Runs in Quantum ESPRESSO 7.5 with PBEsol are used to find the biaxial strain in the (111) plane at which the density of InP (zinc blende) comes to 4.663 g/cm³, to within 0.007 g/cm³. Runs are possible only at -0.75, 0, +0.75 and +1.5 %.

The search begins at +0.75 %, which gives 4.711 g/cm³. The value so far is too high. Since stretching a crystal usually lowers its density, the next setting is +1.5 %, on the side this points to. It gives 4.663 g/cm³. The result is within the tolerance. The search is complete after two runs.